Question: at which share of Nb replaced by V does the mean nearest-neighbour distance of NbB2 (P6/mmm) reach 1.94 Å, within 0.01 Å? Answered with PET-OMAD-S calculations in UPET 0.3.1. The available settings are 0, 33.3, 66.7 and 100 %, and no runs can be made at other values.

At 0 % the calculation gives 2.00 Å. The first run used a setting at one end of the available range, and its value came out too high. Only settings on one side remain, so the next run uses 66.7 %. It gives 1.93 Å. That lies close enough to the target of 1.94 Å, and the search stops here after two runs. Interpolated, the setting for exactly 1.94 Å is about 57.2 %.